Using PBE in GPAW, we vary the share of Cs replaced by Rb for CsGaS2 (C2/c) until its lattice parameter a comes to 7.855 Å, within 0.010 Å. The set of possible settings is limited to 0, 25, 50, 75 and 100 %.

The search begins with a run at 50 %, which gives 7.757 Å. The result lies too low. A single run shows no direction, so we add one at 25 %, giving 7.735 Å.

That moved away from the target. We go to the other side instead, to 75 %, and get 7.860 Å. This meets the target of 7.855 Å within the tolerance, so no further runs are needed. In total the search took three runs.

Here is the full list of runs, kept in the order in which they were made.

```
share replaced (%)  a (Å)
50                  7.757
25                  7.735
75                  7.860
```